One candidate at a time, calculations with mBJ in VASP determine the effective electron mass until one of 11 crystals of three elements gives 0.183 mₑ within 0.020 mₑ. The calculations use crystal structures relaxed beforehand with another method, r2SCAN+rVV10.

Each candidate already has a calculated minimum direct gap from earlier work, listed here:

```
candidate      minimum direct gap (eV)
ZnPbSe2 (Cm)                      1.62
ZnSnO2 (P4mm)                     2.73
B2PN (P-6m2)                      0.75
CdSnO2 (P4mm)                     1.77
GeSnO2 (P4mm)                     2.21
Ge4Se3S (Pm)                      1.29
CdPbSe2 (Cm)                      1.54
HgPbSe2 (Cm)                      1.37
B2AsN (P-6m2)                     0.69
MgPbSe2 (Cm)                      1.50
MgSnO2 (P4mm)                     3.08
```

Among crystals of three elements, a larger minimum direct gap mostly goes with a larger effective electron mass, according to earlier results. The search uses this to choose candidates.

CdSnO2 comes first and gives 0.418 mₑ.

Too high. A candidate with a smaller minimum direct gap follows, namely B2PN at 0.75 eV, and yields 0.168 mₑ.

This crystal meets the target of 0.183 mₑ, so no further candidate follows.